Question: which of 11 crystals that contain platinum reaches a formation energy of −0.86 eV/atom, within 0.08 eV/atom? I answer it one calculation at a time, with PBE+U in VASP 6.6.1.

The volume per atom of every candidate is already known from earlier calculations. I list them here.

| candidate | structure | volume per atom (Å³) |
|---|---|---|
| Gd3Pt4Ge6 | P2_1/m | 19.7 |
| CrPtB2O6 | R-3 | 9.6 |
| Ca7FePt2O12 | R32 | 12.9 |
| La2MnPtO6 | P2_1/c | 13.3 |
| LiCrPtF6 | P-31c | 12.3 |
| GdPt2Ge | Pnma | 18.9 |
| EuIn4Pt4 | P6_3/mmc | 21.4 |
| RbNiPtF5 | Imma | 16.0 |
| CoPtIr2O6 | P2/m | 11.5 |
| GdMg2Pt9 | P4/mbm | 17.8 |
| EuCdPt | Pnma | 24.3 |

For crystals that contain platinum, I know from earlier results that the formation energy is mostly higher when the volume per atom is larger. I pick candidates accordingly. I begin with RbNiPtF5 and get a formation energy of −2.17 eV/atom. Below target. The next choice is EuIn4Pt4, with a larger volume per atom of 21.4 Å³, giving −0.55 eV/atom. A linear estimate gives a volume per atom of about 20.4 Å³. Among the remaining candidates, Gd3Pt4Ge6 is closest with 19.7 Å³. It gives −0.87 eV/atom. This crystal fits, which ends the search.